Identifying a crystal with a specified volume per atom among crystals that contain nickel

This section reports on a search among 13 crystals that contain nickel for one with a volume per atom of 12.876 Å³, with a tolerance of 0.400 Å³. Each candidate is calculated in turn with PBE in Quantum ESPRESSO.

The table below gives the known mean atomic mass for every candidate.

```
candidate,structure,mean atomic mass (u)
AlCo2Ni,I4/mmm,50.89
Fe2Ni3Au3,P-4m2,109.83
Ni3PtSi4,R3,60.44
Mn2CoNi,P2/m,56.88
NiPdGe2,Pmn2_1,77.59
NiHgAsBr,P3m1,103.53
Al2Ni3Pt3,Pmmm,101.91
NiAuB,Pmn2_1,88.82
Hf2NiPtSn2,R3m,141.36
Ni4GeS8,F-43m,43.38
MnFe3Ni4,I4/mmm,57.16
Mn3NiN,Pm-3m,47.50
Fe2NiPt,Pmmm,91.37
```

Earlier results for crystals that contain nickel show that those with a higher mean atomic mass mostly have a larger volume per atom, and this guides the choice of candidates.

The search started from Ni3PtSi4, for which the calculated volume per atom is 12.415 Å³.

Because the result is too low, a candidate with a higher mean atomic mass followed, namely NiAuB with 88.82 u. The calculated value is 12.186 Å³.

The result for NiAuB did not follow the rule of thumb and moved away from the target. The mean atomic mass is therefore not the sole determinant, and the search continues. Because the result is too low, a candidate with a higher mean atomic mass followed, namely Fe2NiPt with 91.37 u. The calculated value is 12.729 Å³.

The result matches the target of 12.876 Å³, so this is the crystal that was looked for.